The aim is to find which of 12 crystals of space group C2/m that contain oxygen has a density of 8.1 g/cm³, within 0.1 g/cm³. The density is calculated for one candidate at a time with PBEsol in Quantum ESPRESSO 7.5. The mean atomic mass is already known for every candidate and is listed below.

| candidate | mean atomic mass (u) |
|---|---|
| Li5In3O4 | 36.93 |
| Zr2TiNbO8 | 37.60 |
| Ti3VO8 | 26.88 |
| Sr2ZrHfO6 | 54.09 |
| Na2LiRh3O6 | 38.14 |
| Cu7AgO4 | 51.39 |
| HfSi2Ge4SnO16 | 37.49 |
| Al3InO6 | 29.18 |
| NbAlO4 | 30.65 |
| Zr2TiTaO8 | 44.94 |
| TaAlO4 | 45.32 |
| Ba2TaBiO6 | 76.06 |

Among crystals of space group C2/m that contain oxygen, a higher mean atomic mass has mostly gone with a higher density in earlier results. The choice of candidates follows this trend. For the first candidate, Cu7AgO4, the density comes out as 6.6 g/cm³. Since the value is below the target, a crystal with a higher mean atomic mass is chosen next. This is Ba2TaBiO6 (76.06 u), which gives 8.1 g/cm³. This crystal meets the target, which ends the search.